Search over biaxial strain in the plane normal to [001] for a target shortest interatomic distance in WC (P-6m2)

The aim here is to find the biaxial strain in the plane normal to [001] at which WC (P-6m2) has a shortest interatomic distance of 2.221 Å, within 0.002 Å. The shortest interatomic distance was calculated with PBE in the unnamed code. Runs could be performed only at -3, -2.5, -2, -1.5, -1, -0.5, 0, +0.5, +1, +1.5, +2, +2.5 and +3 %.

At 0 %, the first calculation yields 2.207 Å. Our value is too low. We know that stretching a crystal usually moves its atoms apart, so the next setting to try is +2.5 %, and it yields 2.232 Å.

A straight line through the last two runs reaches the target at about +1.40 %. The nearest available setting is +1.5 %, which gives 2.222 Å. This value is close enough to the target of 2.221 Å, and no further runs are needed.

Each run mentioned in the text appears in the table below, arranged in the order of calculation.

```
strain (%)  shortest distance (Å)
0                           2.207
2.5                         2.232
1.5                         2.222
```